This section describes a search: at which biaxial strain in the (0001) plane does the mean nearest-neighbour distance of C (R-3m) come to 1.45 Å, within 0.01 Å? The calculations were done with rev-vdW-DF2, using VASP. The choice is limited to -1.6, -0.8, 0, +0.8 and +1.6 %. Runs at other settings are not possible.

The search begins at 0 %, with a result of 1.42 Å. The result so far is too low, and stretching a crystal usually moves its atoms apart. On that basis the search continues with +0.8 %, which returns 1.43 Å. A linear estimate from the last two runs puts the target near +2.40 %. We run at +1.6 %, the closest setting available, and get 1.45 Å. With this result inside the tolerance, the search is complete. It took three runs in total.